# Search over biaxial strain in the (110) plane for the density of HfSiO4 (I4_1/amd)

At which biaxial strain in the (110) plane does HfSiO4 (I4_1/amd) reach a density of 7.010 g/cm³, within 0.010 g/cm³? Runs with PBEsol in the unnamed plane-wave code answer this. The available settings are -2, -1, 0, +1 and +2 %, and no others can be run.

At 0 % the result is 6.953 g/cm³. Current result: too low. Because stretching a crystal usually lowers its density, -2 % is the setting to try next. The run gives 7.072 g/cm³. The last two runs put the target at about -1.0 % on a straight line. The closest setting, -1 %, gives 7.011 g/cm³. 7.011 g/cm³ at -1 % is within tolerance. Search closed after three runs.